Among 9 crystals of space group Cmc2_1, one is sought whose transverse speed of sound equals 5.95 km/s to within 0.20 km/s. Candidates are calculated in turn with PBE, using the unnamed code. Known in advance for all candidates is the mean atomic mass, as listed here:

| candidate | mean atomic mass (u) |
|---|---|
| Ti2N2O | 27.95 |
| Ag2CS3 | 53.99 |
| AlIn2N3 | 49.77 |
| B3PN2 | 15.24 |
| Ge2N2O | 37.85 |
| ScIn2N3 | 52.77 |
| B3P2N | 18.06 |
| Si2Ge3Sn | 65.46 |
| Al2InN3 | 35.13 |

Earlier results for crystals of space group Cmc2_1 show that those with a higher mean atomic mass mostly have a lower transverse speed of sound. This guides the choice of candidates.

The first calculation concerns Ag2CS3, and the result is 1.42 km/s. This is too low, so a crystal with a lower mean atomic mass is taken next: B3P2N, whose mean atomic mass is 18.06 u. It gives 7.91 km/s. A straight line through the preceding two results points to a mean atomic mass of about 28.91 u. The candidate nearest this value is Ti2N2O (27.95 u), for which 3.26 km/s is obtained. The search is concluded with a negative result. According to the results so far and the rule applied, the mean atomic mass of the sought crystal ought to lie in the interval from 18.06 u to 27.95 u. Every untried candidate lies outside it. The closest value recorded is 7.91 km/s, for B3P2N.